## Search among crystals that contain calcium for a specified density

The aim was to find which of 12 crystals that contain calcium has a density of 2.648 g/cm³ to within 0.100 g/cm³. Candidates were calculated one after another with VASP at the optB88-vdW level. For each candidate, the mean atomic mass is already known and is given in the table below.

| candidate | mean atomic mass (u) |
|---|---|
| CaZrO3 (cubic perovskite) | 35.9 |
| Ca2ScBiO6 (R-3) | 43.0 |
| Ca2PI (R-3m) | 59.5 |
| CaB2C2 (I4/mcm) | 17.1 |
| Ca2AuAs (Heusler) | 88.0 |
| CaC2 (I4/mmm) | 21.4 |
| CaMg3 (Fm-3m) | 28.2 |
| CaAl2Si2 (P-3m1) | 30.0 |
| Ca3PbO (Pm-3m) | 68.7 |
| Ca3GaO (Pm-3m) | 41.2 |
| CaS (rock salt) | 36.1 |
| CaBe2P2 (P-3m1) | 24.0 |

The choice of the next candidate was based on earlier results for crystals that contain calcium, according to which a higher mean atomic mass is mostly accompanied by a higher density.

The first candidate was CaC2, for which a density of 2.261 g/cm³ was obtained. This result is too low, so a crystal with a higher mean atomic mass was chosen next: CaAl2Si2, whose mean atomic mass is 30.0 u. It gave 2.363 g/cm³. A straight line through the last two results put the target at a mean atomic mass of about 54.0 u. Of the candidates left, Ca2PI came nearest, at 59.5 u, and gave 3.371 g/cm³. According to a linear estimate, the target corresponded to a mean atomic mass of about 38.3 u. The next candidate was CaS (36.1 u), which gave 2.613 g/cm³. Since this result lies within the tolerance, the search was concluded with this crystal.